Using MACE-MPA-0 in MACE, we calculate the elastic constant C12 of 9 crystals of space group P3m1 one by one until we find a value within 6.0 GPa of 92.2 GPa.

The mean nearest-neighbour distances of the candidates, known from earlier calculations, are as follows:

| candidate | mean nearest-neighbour distance (Å) |
|---|---|
| HfTa3C2O2 | 2.24 |
| Si11Pb | 2.39 |
| ZrHf2Nb3N6 | 2.23 |
| MnMoAsP | 2.37 |
| NbSi4C5 | 1.92 |
| In2BP3 | 2.29 |
| YGaAs2 | 2.57 |
| TiMnAsP | 2.45 |
| Co5Ni2Si2Ge2 | 2.33 |

For crystals of space group P3m1, previous results indicate that the elastic constant C12 mostly falls as the mean nearest-neighbour distance rises: a larger mean nearest-neighbour distance tends to mean a lower elastic constant C12. The choice of candidate follows this trend. We start with TiMnAsP. It gives 15.1 GPa. Too low. We move to a crystal with a smaller mean nearest-neighbour distance, namely ZrHf2Nb3N6 (2.23 Å), which gives 198.6 GPa. According to a straight line through the two most recent results, the target corresponds to a mean nearest-neighbour distance of about 2.36 Å. The candidate closest to this value is MnMoAsP, with 2.37 Å, and it produces 93.1 GPa. This crystal meets the target of 92.2 GPa within the tolerance, so it is the one we were looking for, found after three runs.